Looking among crystals that contain beryllium for a given formation energy

Among 12 crystals that contain beryllium, I want the one whose formation energy comes to -0.756 eV/atom within 0.030 eV/atom. The formation energy is calculated with PBE in Quantum ESPRESSO 7.5, candidate by candidate. From earlier calculations I already have the mean nearest-neighbour distance of each candidate:

```
candidate	structure	mean nearest-neighbour distance (Å)
BeAu4S6	R-3m	2.40
BeAu4O6	R-3m	1.99
BeCu4O6	R-3m	1.89
BeAu4Se6	R-3m	2.53
TiBeB	P-6m2	2.08
Zn2BeHg2Te5	R3m	2.67
Be2GaN2Cl	P-6m2	1.92
LiBe2Ge2	P4/nmm	2.40
LiBeAs	P4/nmm	2.44
BeCd2HgS4	Pm	2.34
Li2Be2TeC	P4mm	2.14
MgBe3O4	Cm	1.69
```

Earlier results for crystals that contain beryllium show that those with a larger mean nearest-neighbour distance mostly have a higher formation energy. I use this to choose the next candidate. Run 1 is Zn2BeHg2Te5, giving -0.256 eV/atom. Above target, so I go to LiBeAs, with a smaller mean nearest-neighbour distance of 2.44 Å, and get -0.489 eV/atom. Linear estimate: a mean nearest-neighbour distance of about 2.18 Å. Among the remaining crystals Li2Be2TeC comes closest at 2.14 Å. It gives -0.085 eV/atom. Against the rule of thumb, Li2Be2TeC takes me further from the target. The mean nearest-neighbour distance alone does not decide it, and I go on. Since the value is too high, I pick BeCu4O6, whose mean nearest-neighbour distance is smaller at 1.89 Å. Result: -0.777 eV/atom. This is the crystal I was looking for, and the search ends after four runs.